This search looks for the biaxial strain in the (001) plane that brings the band gap of MgO (rock salt) to 4.596 eV, to within 0.020 eV, using LDA in SIESTA. Because runs can only be performed at 0, +0.8, +1.6 and +2.4 %, the question comes down to choosing among these settings.

A first calculation at +2.4 % yields 4.461 eV.

The search began at the edge of the range, where the result turned out too low. That narrowed the options to settings on one side only, and the following run, with +1.6 %, gives 4.589 eV. This result is close enough to the target of 4.596 eV, and the search stops.